Take 12 crystals of three elements. We look for a density of 14.94 g/cm³, with a tolerance of 0.40 g/cm³. We calculate one crystal after another with PBEsol in the unnamed code.

One thing is known in advance: the mean atomic mass. This table gives it for each candidate.

| candidate | mean atomic mass (u) |
|---|---|
| Hg4SeS3 (P3m1) | 122.2 |
| Ti2CrN3 (C2/m) | 31.6 |
| CrMo3N4 (P-3m1) | 49.5 |
| InCuSe2 (Ima2) | 84.1 |
| MgNiO3 (R-3) | 26.2 |
| Cd3Se2S (C2/m) | 87.9 |
| TaRuGe (P4/nmm) | 118.2 |
| Mg2In3Cd3 (P1) | 91.3 |
| Ta2NbC3 (I4/mmm) | 81.8 |
| V2Ir3Ru3 (R-3m) | 122.7 |
| NaSnP (P6_3mc) | 57.6 |
| Al6AsN5 (P31m) | 25.6 |

Among crystals of three elements, earlier results link the two properties. A higher mean atomic mass mostly comes with a higher density. That guides the next choice.

We start with Hg4SeS3. The result is 7.74 g/cm³.

The value is below the target. Next comes a crystal with a higher mean atomic mass: V2Ir3Ru3, at 122.7 u. Its result is 15.15 g/cm³.

This meets 14.94 g/cm³ within the tolerance. So the search has found its crystal.